This section searches 8 crystals that contain tellurium for a crystal with a density of states near the Fermi level of 0.47 states/eV per atom, allowing a deviation of 0.02 states/eV per atom. Calculations with MS2 in GPAW 26.7.0 are carried out for one candidate after another. For each candidate, the mean nearest-neighbour distance has already been calculated. These values are given in the table that follows.

<table>
<tr><th>candidate</th><th>mean nearest-neighbour distance (Å)</th></tr>
<tr><td>PdTe (NiAs type)</td><td>2.7755</td></tr>
<tr><td>ZnTe (rock salt)</td><td>2.8160</td></tr>
<tr><td>Cd3Te2Se (P-3m1)</td><td>2.9214</td></tr>
<tr><td>PdTe (rock salt)</td><td>2.7487</td></tr>
<tr><td>PdTe (zinc blende)</td><td>2.5699</td></tr>
<tr><td>Mn2TeSe (P4/mmm)</td><td>2.7942</td></tr>
<tr><td>Cu2TeSe (P-6m2)</td><td>2.5977</td></tr>
<tr><td>AgTe (zinc blende)</td><td>2.6801</td></tr>
</table>

In earlier results for crystals that contain tellurium, those with a larger mean nearest-neighbour distance mostly had a lower density of states near the Fermi level. The search relies on this trend when choosing candidates.

Starting with PdTe (rock salt), the search obtains a density of states near the Fermi level of 0.57 states/eV per atom. Because the last result is too high, the search moves to a crystal with a larger mean nearest-neighbour distance, namely ZnTe (2.8160 Å). The result is 0.47 states/eV per atom. This crystal meets the target of 0.47 states/eV per atom within the tolerance, and the search ends after two runs.